# Screening crystals of four elements for a target density

To find a crystal among 12 crystals of four elements whose density equals 5.09 g/cm³ within 0.20 g/cm³, we calculated the density candidate by candidate using PBEsol in the unnamed plane-wave code. Each candidate's mean atomic mass was known beforehand and is given in the table below.

| candidate | mean atomic mass (u) |
|---|---|
| Sr2NiTeO6 (I4/m) | 45.8 |
| TaNbVC3 (I4mm) | 60.1 |
| In7Sb2As4P (R3m) | 98.4 |
| LuScGe2O7 (C2) | 43.4 |
| LiScAuSn (F-43m) | 91.9 |
| TiZnCu2S4 (Pmn2_1) | 46.1 |
| InGaZnO4 (R3m) | 44.8 |
| ScTaPb2O6 (Pmm2) | 73.6 |
| ZrHf2TaN4 (Cmmm) | 85.6 |
| NiAuSnSb (P3m1) | 124.0 |
| BaCaTi2O6 (Fm-3m) | 36.9 |
| BaZrFe2O6 (P4/mmm) | 43.6 |

For crystals of four elements, a higher mean atomic mass has mostly been found alongside a higher density in earlier results, which informed the order in which candidates were examined.

1. For the first candidate, InGaZnO4, we obtain a density of 6.38 g/cm³.
2. This is above the target, so we turned to a crystal with a lower mean atomic mass, namely BaCaTi2O6 (36.9 u), which gives 5.13 g/cm³.

Its value matches the target of 5.09 g/cm³ within the tolerance, so this is the crystal that was sought.